The target here is a volume per atom of 15.53 Å³ for TiAlGa (I4_1md), accepted within 0.01 Å³. Runs at different values of the strain along [001] under uniaxial stress are calculated with PBEsol in VASP until one meets it. The set of settings for which runs can be carried out is fixed to 0, +1, +2 and +3 %.

The first run, at 0 %, gives 15.26 Å³. Because stretching a crystal usually gives it more volume, and the value so far is too low, the workflow moves to +2 %. This run gives 15.44 Å³.

A straight line through the last two runs reaches the target at about +3.0 %. The nearest available setting is +3 %, which gives 15.53 Å³. This value matches 15.53 Å³ within the tolerance, which ends the search.

All of the runs from the steps above are collected here in the order they were carried out.

```
strain (%)	volume per atom (Å³)
0	15.26
2	15.44
3	15.53
```